### Biaxial strain in the (010) plane as a control parameter for the strain normal to the plane of Si2GeO6 (C222)

At which biaxial strain in the (010) plane does Si2GeO6 (C222) reach a strain normal to the plane of -2.4 %, within 0.2 %? We determine this by r2SCAN calculations with VASP 6.6.1. Each run must use one of the settings -2, -1, +1 and +2 %. Other settings are not available.

Run 1 is made at -1 %. Result: 1.2 %.

Known from physics: a crystal that is stretched in a plane usually gets thinner across it. With the current value too high, the search moves to +2 % and obtains -2.5 %.

That is close enough to the target, and no further run is needed.